We look for a crystal with a band gap of 1.599 eV within 0.080 eV among 11 crystals of four elements. Each candidate gets its own PBE+D3 calculation in GPAW 26.7.0. A relaxation with PBE provides the crystal structures used here.

For each candidate, the mean atomic mass is already known:

| candidate | mean atomic mass (u) |
|---|---|
| Ba3Cd3SiGe2 (R32) | 102.51 |
| Ga8SbAsP6 (Cm) | 58.77 |
| Si4GeSnO12 (C2) | 27.54 |
| Zn2Cd4Te3Se3 (Cm) | 100.01 |
| BaCa2AsP (P4mm) | 64.68 |
| Rb2SnBrCl5 (I4mm) | 60.76 |
| AlGa3Au2P6 (Cm) | 67.99 |
| ZnCd2HgTe4 (I-4) | 125.15 |
| Ga4In4As3P5 (Cm) | 69.86 |
| Si2GeSn3S12 (P1) | 48.31 |
| CuAgHgI4 (P222) | 125.66 |

Earlier results for crystals of four elements show that those with a higher mean atomic mass mostly have a smaller band gap. We use this to guide the choice. A first calculation for Si4GeSnO12 yields 3.677 eV. The result exceeds the target. Next comes Ga4In4As3P5, whose mean atomic mass is higher at 69.86 u, and it yields 0.309 eV. A straight line through the last two results places the target at a mean atomic mass of about 53.65 u. Among the remaining candidates, Ga8SbAsP6 comes nearest, with 58.77 u, and gives 0.415 eV. Since the value is too low, we choose Si2GeSn3S12, with a lower mean atomic mass of 48.31 u, and obtain 1.554 eV. This meets the target 1.599 eV, so this crystal is the one we look for. The search ends after four runs.